# Pressure as a control on the minimum optical phonon frequency of GaAlSb2 (P-4m2)

At which pressure does the minimum optical phonon frequency of GaAlSb2 (P-4m2) reach 60.03 cm⁻¹, within 0.40 cm⁻¹? I answer this question with calculations using PET-OMAD-S in UPET 0.3.1. Calculations are available only at the following settings: 0, 1, 2 and 4 GPa.

At 4 GPa, the starting point, the result is 47.45 cm⁻¹.

I began at one end of the range of settings, and the result there was too low. All remaining candidates lie on the opposite side, so the second run uses 2 GPa. It gives 55.13 cm⁻¹.

From the last two runs, a linear estimate puts the target at roughly 0.7 GPa. At 1 GPa, the nearest available setting, the result is 58.94 cm⁻¹.

That step was in the right direction but too short. The next run, further on at 0 GPa, gives 59.96 cm⁻¹.

That is close enough to 60.03 cm⁻¹, and the search is complete.